Choosing the shear strain between [100] and [010] that gives Sc3InN4 (Pmmm) a wanted band gap

We look for the shear strain between [100] and [010] at which Sc3InN4 (Pmmm) has a band gap of 2.37 eV. A deviation of up to 0.01 eV is accepted. The calculations use PBEsol0 in VASP 6.6.1. All structures had already been relaxed with PBE. This is a different method from the one used for the values. The available settings are limited to 0, +1.5, +3 and +4.5 %.

The first run is at 0 %. It gives 2.48 eV. With the starting setting at the edge of what is available and its result above the target, the search can only proceed in one direction. It moves to +3 %, where the calculation returns 2.39 eV.

The direction was right, but the step was too short. We go further, to +4.5 %. This gives 2.33 eV. Between +3 % and +4.5 % the result passes the target of 2.37 eV. Neither of these neighbouring settings lands within the tolerance. There is no further setting between them. The closest is +3 %, giving 2.39 eV. Linear interpolation places the target at about +3.5 %.